## Finding the biaxial strain in the (0001) plane that gives B (R-3m) its wanted mean nearest-neighbour distance

Which biaxial strain in the (0001) plane gives B (R-3m) a mean nearest-neighbour distance of 1.7208 Å, within 0.0010 Å, is the question here, and calculations with PET-OMat-S in UPET 0.3.1 settle it. Only the settings -3, -2, -1 and 0 % enter the calculations, so the answer must come from among them.

The search starts at -1 %, where the result is 1.7269 Å. The current result is too high, and stretching a crystal usually moves its atoms apart. The next run therefore uses -3 % and yields 1.7140 Å. A linear estimate places the target at about -1.9 %. Taking the nearest available setting, -2 %, we obtain 1.7205 Å. This meets the target of 1.7208 Å within the tolerance, so no further runs are needed.